# Dependence of the minimum direct gap of ZrSn3C4 (P-43m) on the strain along [001] under uniaxial stress and choice of a working point

We look for the strain along [001] under uniaxial stress that brings the minimum direct gap of ZrSn3C4 (P-43m) to 2.08 eV within 0.01 eV, calculating with PBEsol in the unnamed plane-wave code. The possible settings for a run are limited to 0, +0.5, +1 and +1.5 %, so the answer has to be found among these values.

We begin at 0 %, which yields 2.12 eV. The value obtained at the extreme setting used first is too high. This leaves only the settings on one side to be examined, beginning with +1 %, for which the calculation gives 2.03 eV.

From the last two results a linear estimate of +0.44 % follows. The nearest available setting to this is +0.5 %, which gives 2.07 eV. This value satisfies the tolerance, so the protocol stops at this point.